We look among 9 crystals of space group P3m1 for one with a maximum zone-centre phonon frequency without LO shift of 320 cm⁻¹, within 20 cm⁻¹. The maximum zone-centre phonon frequency without LO shift is calculated with PET-MAD-S 1.6 in UPET, one candidate after another. For every candidate we already know the mean atomic mass, as given in the following table.

| candidate | mean atomic mass (u) |
|---|---|
| ZnSiBi2 | 127.9 |
| Nb4CN3 | 53.2 |
| AlGa3In2N6 | 45.8 |
| MgCd7Se2S6 | 72.6 |
| ZrCdN2 | 57.9 |
| AlIn4SbN6 | 57.7 |
| Zn3Hg3Se2S4 | 90.3 |
| TiSi4SnC4 | 32.7 |
| ZnSiN2 | 30.4 |

Among crystals of space group P3m1, a higher mean atomic mass mostly goes with a lower maximum zone-centre phonon frequency without LO shift, as earlier results show. This tells us which candidates to try first.

For ZrCdN2, the first candidate, the calculation yields 634 cm⁻¹. We are above the target, so a crystal with a higher mean atomic mass comes next. For Zn3Hg3Se2S4, with 90.3 u, the value is 319 cm⁻¹. The result agrees with the target within the tolerance, so the search ends with this crystal.